Runs with PET-OMat-S in UPET 0.3.1 were carried out on Na2MgSe2 (Ibam) to find the strain along [001] under uniaxial stress that gives a density of 2.941 g/cm³, within 0.004 g/cm³. Only the settings -2.4, -1.2, 0, +1.2 and +2.4 % are available for the runs.

A first run was made at 0 %, giving 2.898 g/cm³. The value obtained so far is too low. Since stretching a crystal usually lowers its density, the next run is made with -1.2 %, which gives 2.919 g/cm³. A linear estimate from the last two runs places the target near -2.5 %. The closest available setting is -2.4 %, where 2.939 g/cm³ was obtained. The value is accepted, since it falls within the tolerance of the target. The search ends after three runs.